### Finding the strain along [0001] under uniaxial stress that gives AlGaPN (P3m1) the mean nearest-neighbour distance we want

Here is how I looked for the strain along [0001] under uniaxial stress that brings the mean nearest-neighbour distance of AlGaPN (P3m1) to 2.068 Å, within 0.001 Å. All runs used PBEsol in VASP 6.6.1. Keep in mind that the calculations can only be done at 0, +1, +2 and +3 %.

The first run, at 0 %, gave 2.057 Å. With the current value too low, and given that stretching a crystal usually moves its atoms apart, the sensible next step was +2 %. It produced 2.069 Å. This lands close enough to the target of 2.068 Å, and the search ended after two runs. Exactly 2.068 Å should lie at about +1.83 %, interpolating between the runs.